## Tuning the density of Si9Ge (R3m) by biaxial strain in the (0001) plane

The aim was to find the biaxial strain in the (0001) plane at which Si9Ge (R3m) attained a density of 2.73 g/cm³ within 0.01 g/cm³. Calculations were performed with PET-OMAD-S in UPET. Only the settings -2.25, -1.5, -0.75 and 0 % were available for the calculations.

We started at 0 % and obtained 2.67 g/cm³. The value obtained so far was too low. Since stretching a crystal usually lowers its density, the search moved to −0.75 %, which gave 2.70 g/cm³. A straight line through the last two runs reached the target at about −1.50 %. The nearest available setting, −1.5 %, gave 2.73 g/cm³. With this value within the tolerance, the search ended.